# Dependence of the strain normal to the plane of Ga3As2P (P3m1) on biaxial strain in the (0001) plane

The aim is the biaxial strain in the (0001) plane giving Ga3As2P (P3m1) a strain normal to the plane of −0.578 %, within 0.060 %, found by PBE calculations in the unnamed plane-wave code. The computed data cover only the settings -1.5, -0.75, +0.75 and +1.5 %.

Run one, at +0.75 %, gives −0.305 %.

The result is too high, and because a crystal that is stretched in a plane usually gets thinner across it, the correction points toward +1.5 %. The run there gives −0.603 %.

The target of −0.578 % is thus met within the tolerance.

The exact target of −0.578 % corresponds, by interpolation, to about +1.437 %.